A wanted band gap for AlN (rock salt) by adjusting the share of Al replaced by In

At which share of Al replaced by In does the band gap of AlN (rock salt) reach 2.01 eV, within 0.20 eV? Runs with PBE in FLEUR answer this. Before these calculations, all structures had been relaxed with PBEsol. The available settings are 0, 25, 50 and 75 %. No other setting can be run.

A first run at 75 % yields 0.59 eV. The first run used the setting at one end of the range, and its result was too low. Only settings on one side remain, so the next run used 50 %, which gave 1.29 eV. A straight line through the last two runs reaches the target at about 24 %. The nearest available setting, 25 %, gives 2.00 eV. Since the result is within the tolerance, the search ends.